Goal: the pressure at which the volume per atom of WMo3Se2S6 (Cm) reaches 16.829 Å³, within 0.070 Å³. Calculations with PBE+D3(BJ) in VASP 6.6.1 answer this. Only the settings 0, 2, 4 and 6 GPa are available for runs.

The first result, at 0 GPa, is 17.921 Å³.
So far the result is too high, and pressure lowers the volume per atom. The search therefore moves to 2 GPa, giving 17.323 Å³.
A straight line through the last two results meets the target at about 3.7 GPa, so we run at the nearest available setting, 4 GPa, and get 16.877 Å³.
This is within tolerance of the target, so the search ends.